### A crystal with the wanted formation energy among crystals that contain magnesium

This report tracks a search among 13 crystals that contain magnesium for a formation energy of −2.39 eV/atom within 0.09 eV/atom, using PBEsol in the unnamed code, one candidate per run.

The mean nearest-neighbour distance of each candidate is known from earlier calculations:

| candidate | structure | mean nearest-neighbour distance (Å) |
|---|---|---|
| MgZn4S5 | Imm2 | 2.331 |
| Mg6CoNi2 | P2 | 2.613 |
| MgSn2Bi2 | R-3m | 3.049 |
| MgZnCdSnO4 | Pmmm | 2.307 |
| Mg2ZnCdS4 | P3m1 | 2.409 |
| Mg3Zn2GeO6 | P3m1 | 1.985 |
| Mg4TeS3 | Pm | 2.487 |
| Mg3Cu3As4 | P-43m | 2.487 |
| MgZnO2 | C2/c | 2.108 |
| MgHg3S3O | P3m1 | 2.343 |
| MgZnSi2O6 | I222 | 1.688 |
| MgPb2Se2S | Cmc2_1 | 2.638 |
| MgHg3Te4 | P-43m | 2.803 |

The choice is guided by earlier results for crystals that contain magnesium: there, a larger mean nearest-neighbour distance mostly means a higher formation energy.

The first calculation, for MgZnCdSnO4, gives −1.34 eV/atom. This is too high, so next is a crystal with a smaller mean nearest-neighbour distance: Mg3Zn2GeO6, with 1.985 Å. It gives −1.91 eV/atom. A linear estimate from the last two results places the target near a mean nearest-neighbour distance of 1.714 Å. The closest remaining candidate is MgZnSi2O6, at 1.688 Å, which gives −2.55 eV/atom. The search has ended without a match. The results so far and the search rule put the wanted mean nearest-neighbour distance between 1.688 Å and 1.985 Å, but no untried candidate falls in that range. The closest result came from MgZnSi2O6, with −2.55 eV/atom.